**Finding the biaxial strain in the plane normal to [001] that gives SrO (rock salt) a target pressure**

We run the unnamed code with PBE at several values of the biaxial strain in the plane normal to [001] until the pressure of SrO (rock salt) lies within 0.1 GPa of -1.8 GPa. The setup permits runs at -3, -2.5, -2, -1.5, -1, +0.5, +1, +1.5, +2, +2.5 and +3 %. No intermediate or further settings enter the calculation.

We start at +1.5 % and obtain -1.6 GPa. The current value is too high. Since stretching a crystal lowers the pressure in it, the search moves to +2 %, which gives -2.1 GPa. Between the adjacent settings +1.5 % and +2 % the result passes the target of -1.8 GPa, but neither value is close enough. The best available is +1.5 %, which gives -1.6 GPa. A linear estimate puts the target at about +1.70 %.